I want the biaxial strain in the (001) plane that brings the volume per atom of WMoO6 (Pmc2_1) to 12.729 Å³, within 0.005 Å³, and I find it through rev-vdW-DF2 calculations in VASP 6.6.1. The workflow only runs at a fixed set of settings, so I can choose among 0, +0.5, +1 and +1.5 % and no other values.

My first run is at +1 % and gives 12.789 Å³.

The value so far is too high. Since stretching a crystal usually gives it more volume, I moved to +0.5 %, which gave 12.755 Å³.

A linear estimate from the last two runs puts the target near +0.12 %, so I run at 0 %, the closest setting available. It gives 12.728 Å³.

That is within the tolerance, so the search stops here.